A target formation energy among crystals that contain silicon

The target is a formation energy of −0.675 eV/atom, within 0.090 eV/atom. The candidates are 15 crystals that contain silicon. Each is calculated in turn with PBE+D3(BJ) in VASP. Earlier calculations give the volume per atom of each candidate. The table lists these values.

```
candidate   structure  volume per atom (Å³)
SiS2         P6_3/mmc                  17.4
MgSiSb2           R3m                  30.4
SiPbP2           P3m1                  25.3
CdSiS3           P3m1                  19.0
Si2GeC           P3m1                  15.1
SiPbO3           Cmcm                  11.2
HgSiO3           C2/m                  12.9
Ag2SiPbO4        Pmmm                  12.6
SnSiO4             C2                  17.4
Mg2ZnSi3N6         Cm                  10.7
SiGeP2Cl2        Pmm2                  23.6
SiO2           P3_121                  12.7
SiS2        CdI2 type                  17.7
Mg2SiSe6S          R3                  23.1
SiAsCl           Ima2                  26.7
```

For crystals that contain silicon, volumes per atom and formation energies mostly rise together in earlier results. So a larger volume per atom points to a higher formation energy. The choice follows this rule.

The first calculation is for Ag2SiPbO4. It yields −0.844 eV/atom. The value is too low. We choose HgSiO3, whose volume per atom is larger, at 12.9 Å³. It returns −1.646 eV/atom. HgSiO3 breaks the rule of thumb. Its result moved away from the target. The volume per atom does not settle the matter alone. We keep searching. With the value too low, CdSiS3 is chosen next for its larger volume per atom of 19.0 Å³. Its result is −0.374 eV/atom. The last two results define a straight line. It reaches the target at a volume per atom of roughly 17.6 Å³. The nearest candidate left is SiS2 (CdI2 type), at 17.7 Å³, which gives −0.714 eV/atom. This crystal is the one we were looking for. The search ends.